We searched for the pressure at which the mean nearest-neighbour distance of Ba2LaTaO6 (Pmm2) equals 2.1261 Å to within 0.0010 Å. All runs used PBEsol as implemented in VASP. The calculations are limited to 0, 2, 4 and 8 GPa.

At 0 GPa, the first calculation gave 2.1325 Å. So far the result is too high. It is known that pressure usually brings the atoms closer together. The search therefore moves to 4 GPa. There the value is 2.1208 Å. Drawing a straight line through the last two results gives about 2.2 GPa for the target. The closest setting available, 2 GPa, gave 2.1261 Å. This meets the tolerance. In total, the search required three runs.